# Adjustment of the ionisation energy of SrS (rock salt) by thickness of a film with (110) faces

This entry records the search for the thickness of a film with (110) faces at which the ionisation energy of SrS (rock salt) reaches 3.963 eV, within 0.002 eV. Each run is a revPBE+D3(BJ) calculation performed in CP2K 2026.2. Calculations are available only at the following settings: 4.2, 8.5, 12.7 and 16.9 Å.

Starting at 8.5 Å, the value obtained is 4.022 eV. Being too high, this value calls for a second run, since the direction cannot be inferred from one point. At 16.9 Å the result is 3.959 eV. The results at 8.5 Å and 16.9 Å bracket the target. A run at 12.7 Å, which lies between them, yields 3.964 eV. With this result inside the tolerance, the search is complete after three runs.